Using VASP 6.6.1 with rev-vdW-DF2, runs at several values of the biaxial strain in the (001) plane are made until the Fermi velocity of TiGa3 (I4/mmm) is within 0.020 ×10⁵ m/s of 5.152 ×10⁵ m/s. Runs are available only at the following settings: -0.5, 0, +0.5 and +1 %.

At 0 %, the starting point, the result is 5.456 ×10⁵ m/s. The value is above the target, and a single run cannot tell the direction. A second run at -0.5 % gives 5.600 ×10⁵ m/s. The last two runs, joined by a straight line, give an estimate of about +1.06 %. The next run therefore goes to +1 %, the nearest available setting, giving 5.165 ×10⁵ m/s. This result is close enough to the target of 5.152 ×10⁵ m/s, and the search stops after three runs.